At what pressure does the static permittivity of CsCl (CsCl type) come to 6.93? A result within 0.08 is accepted, and each run is made with PBEsol in Quantum ESPRESSO 7.5. Only a limited set of settings is available for the calculations, namely 0, 0.5, 1, 1.5 and 2 GPa.

A first run is made at 0 GPa, and a value of 8.41 is obtained. The first run was made at the extreme setting, and the value obtained is too high. Only settings on one side remain, so 1 GPa is taken next. It gives 7.42. From a linear estimate based on the last two results, the target should be reached near 1.49 GPa. The run is therefore made at 1.5 GPa, the closest setting available, and 7.11 is obtained. A straight-line estimate from the last two runs gives approximately 1.79 GPa. The nearest possible setting, 2 GPa, is taken, and a value of 6.88 results. At 2 GPa, a value of 6.88 is found, which meets the target. The search is therefore complete.